The question addressed here is the pressure needed for the lattice parameter c of Ta2O5 (I4/mmm) to reach 9.29 Å within 0.01 Å. It is answered by PET-OMAD-S calculations run in UPET. Calculations are available only at 0, 1.5, 3, 4.5 and 6 GPa.

At 0 GPa, the starting point, the value is 9.55 Å.

It is known that pressure usually shortens the lattice parameters. Given a result that is too high, the search continued with 1.5 GPa, which gave 9.48 Å.

A linear estimate from the last two runs places the target near 5.6 GPa. The closest setting that can be used is 6 GPa, and it yields 9.27 Å.

Because the target lies between the values at 1.5 GPa and 6 GPa, the search continues at 4.5 GPa, where the result is 9.34 Å.

The neighbouring settings 4.5 GPa and 6 GPa give results on either side of 9.29 Å, both outside the tolerance. No setting in the search satisfies it. The best available is 6 GPa, with 9.27 Å, while a linear estimate puts the target at about 5.6 GPa.